Which of 13 crystals that contain zinc has a band gap of 1.728 eV, within 0.100 eV? We calculate the band gap one candidate at a time with SCAN in VASP 6.6.1. The table shows the formation energy of every candidate, taken from earlier calculations.

| candidate | formation energy (eV/atom) |
|---|---|
| ZnAuH2 (P4/mmm) | 0.53 |
| CsZnF3 (cubic perovskite) | -2.75 |
| Zn2TeS (P3m1) | -0.63 |
| ZnBeSn2As4 (I-42m) | -0.21 |
| MgZn3O4 (Amm2) | -1.95 |
| ZnCd3N (Pm-3m) | 0.53 |
| HgZnTe2 (P-4m2) | -0.31 |
| Ba3ZnO (Pm-3m) | -1.17 |
| Ca3ZnO (Pm-3m) | -1.36 |
| ZnSnO3 (C2/m) | -1.79 |
| Sr3ZnO (Pm-3m) | -1.22 |
| ZnGa4CdO8 (F-43m) | -1.94 |
| Mg3Zn3Se4O2 (R32) | -1.07 |

Earlier results for crystals that contain zinc show that those with a higher formation energy mostly have a smaller band gap, and this guides the choice. The search begins with ZnAuH2. Its band gap is 0.000 eV. To bring the value up, we take Mg3Zn3Se4O2, a crystal with a lower formation energy of -1.07 eV/atom. The result is 0.000 eV. The last value lies below the target, so the next candidate needs a lower formation energy. We choose MgZn3O4 (-1.95 eV/atom), which gives 1.706 eV. This crystal meets the criterion, and the search closes.